### Selecting from point defects in crystals that contain barium by substitution energy

Target: substitution energy of 1.837 eV ± 0.200 eV among 10 point defects in crystals that contain barium. Candidates are calculated one by one with MACE-MPA-0 in MACE.

Earlier calculations give the change in volume per atom of each candidate:

```
candidate,crystal structure,defect,change in volume (%)
BaSn3S4,Pm,"Al-doped, cell of 32 atoms",-0.07
BaSrTi2O6,Pmm2,"N-doped, cell of 30 atoms",0.00
BaSrRu2O6,Amm2,"Cl-doped, cell of 30 atoms",3.24
BaSrSi4,P-3m1,"Bi-doped, cell of 24 atoms",3.84
BaSr2Ti3O9,P-3m1,"Cl-doped, cell of 30 atoms",4.13
BaIn9Ir2,P6/mmm,"Zn-doped, cell of 24 atoms",-1.03
BaTiO3,Amm2,"S-doped, cell of 40 atoms",4.01
BaSr,CsCl type,"K-doped, cell of 32 atoms",0.38
Ba2MgInGe2,Pmm2,"Mn-doped, cell of 24 atoms",-1.22
BaB6,Pm-3m,"Sr-doped, cell of 28 atoms",-1.17
```

Among point defects in crystals that contain barium, a larger change in volume per atom has mostly gone with a higher substitution energy in earlier results. The search uses this to pick candidates.

The first candidate is S-doped BaTiO3. Its substitution energy comes out as 3.803 eV. Above target. Next is K-doped BaSr, with a smaller change in volume per atom of 0.38 %: 0.337 eV. To bring the value up, Cl-doped BaSrRu2O6 is chosen for its larger change in volume per atom (3.24 %). Result: 1.802 eV. This crystal matches the target within the tolerance, which ends the search after three runs.